Suppose we want the volume per atom of Si5Sn3 (P-43m) to be 25.574 Å³, within 0.030 Å³. At which strain along [111] under uniaxial stress does this happen? We find out through calculations with MACE-MPA-0, run in MACE. Only -2.4, -1.2, 0, +1.2 and +2.4 % are available as settings for the runs, and any answer must be chosen from among them.

To get started, we calculate at 0 % and obtain 25.695 Å³. Since the result so far is too high and since stretching a crystal usually gives it more volume, the sensible next step is -2.4 %. Running it gives 25.448 Å³. If we draw a straight line through the two most recent results, it meets the target near -1.2 %. We therefore run at -1.2 %, the closest available setting, and get 25.575 Å³. That result is close enough to the target, 25.574 Å³, and the search ends after three runs.